**Volume per atom of Si3N4 (P6_3/m) as a function of strain along [11-20] under uniaxial stress**

We look for the strain along [11-20] under uniaxial stress at which Si3N4 (P6_3/m) has a volume per atom of 10.472 Å³. A deviation of up to 0.008 Å³ is accepted. Each run is a PBEsol calculation with VASP 6.6.1. The list of possible settings is fixed: 0, +1.2, +2.4 and +3.6 %. Runs at other settings are not possible.

Run 1 is at +1.2 % and gives 10.532 Å³.

The last result is too high. The relevant physics is that stretching a crystal usually gives it more volume. 0 % lies on the side this suggests. Its result is 10.476 Å³.

This matches 10.472 Å³ within the tolerance. No further runs are needed.